## Search over biaxial strain in the (0001) plane for a target mean nearest-neighbour distance in CaMg2As2 (P-3m1)

Using Quantum ESPRESSO with PBEsol, we look for the biaxial strain in the (0001) plane at which the mean nearest-neighbour distance of CaMg2As2 (P-3m1) comes to 2.706 Å, to within 0.002 Å. Sampling is restricted to -0.75, 0, +0.75 and +1.5 %, with nothing in between.

Starting at 0 % yields 2.720 Å. The value so far is too high. Since stretching a crystal usually moves its atoms apart, the next run moves to −0.75 %, which gives 2.706 Å. The target of 2.706 Å is met within the tolerance, and the search is complete after two runs.